This section searches 13 crystals of space group R-3 for a transverse speed of sound of 2.65 km/s, with a tolerance of 0.09 km/s. The transverse speed of sound of each candidate is computed in turn with MACE 0.3.16 at the MACE-MPA-0 level.

The table below lists the mean nearest-neighbour distance of each candidate, taken from earlier calculations.

| candidate | mean nearest-neighbour distance (Å) |
|---|---|
| MgZrB2O6 | 1.539 |
| Li2PtOsO6 | 1.943 |
| CaY2CrO6 | 2.045 |
| Pr2TiAlO6 | 2.019 |
| ScAlBi2O6 | 2.058 |
| La4Zr2SiO12 | 2.054 |
| SiPbB2O6 | 1.547 |
| TeSO6 | 1.721 |
| GaInS3 | 2.464 |
| SnPb3O6 | 2.211 |
| ScGaBi2O6 | 2.112 |
| ScInBi2O6 | 2.195 |
| Na2NbBiO6 | 2.093 |

Among crystals of space group R-3, a larger mean nearest-neighbour distance has mostly gone together with a lower transverse speed of sound in earlier results, and the choice was made accordingly.

The search begins with SiPbB2O6, which gives 3.45 km/s.

The value exceeds the target. Next is Li2PtOsO6, whose mean nearest-neighbour distance is larger, at 1.943 Å. The result is 2.95 km/s.

A straight line through the last two results puts the target at a mean nearest-neighbour distance of about 2.181 Å. Of the crystals left, ScInBi2O6 comes nearest, at 2.195 Å, and gives 2.61 km/s.

This crystal is therefore the one that was looked for.